Which biaxial strain in the (001) plane yields a volume per atom of 11.45 Å³ (within 0.03 Å³) for Zr2HfN3 (Cmcm)? We answer with PBEsol calculations in Quantum ESPRESSO 7.5. Only -3, -2, -1 and 0 % are available as settings for the runs.

We begin with 0 %. The result is 11.65 Å³. The current result is too high. We use the fact that stretching a crystal usually gives it more volume and choose -1 % as the next setting. This run gives 11.47 Å³. This matches the target 11.45 Å³ within the tolerance, so no further run is needed. The search uses two runs.